### Tuning the mean nearest-neighbour distance of Sc3In2N5 (R-3m) by biaxial strain in the (0001) plane

We looked for the biaxial strain in the (0001) plane at which Sc3In2N5 (R-3m) has a mean nearest-neighbour distance of 2.2667 Å, to within 0.0020 Å, using PBE in the unnamed plane-wave code. Calculations could be set up at -1.5, -0.75, 0, +0.75 and +1.5 % and at no other settings.

We started at 0 %, which gave 2.2762 Å. Because stretching a crystal usually moves its atoms apart and the last result was too high, the next setting followed directly: -1.5 %. Its run gave 2.2588 Å.

A linear estimate from the last two runs gave about -0.82 %. At -0.75 %, the nearest available setting, the result was 2.2675 Å. This was close enough to 2.2667 Å, which ended the search after three runs.

All runs described above are listed below in the order in which they were made.

```
strain (%),mean nearest-neighbour distance (Å)
0,2.2762
-1.5,2.2588
-0.75,2.2675
```